The question here: at what biaxial strain in the (100) plane does the mean nearest-neighbour distance of TiCu (P4/nmm) reach 2.5997 Å, within 0.0004 Å? We answer it with PET-OMat-S calculations in UPET. In this set of calculations, runs are possible at -1, -0.5, 0, +0.5 and +1 % and nowhere in between.

We start at -0.5 % and get 2.5952 Å. So far the result is too low. We know that stretching a crystal usually moves its atoms apart. That points us to 0 %, and this run gives 2.5971 Å. Going by a straight line through the two latest runs, the target sits at about +0.68 %. We run at +0.5 % and obtain 2.5996 Å. This is within the tolerance, and no further runs are needed.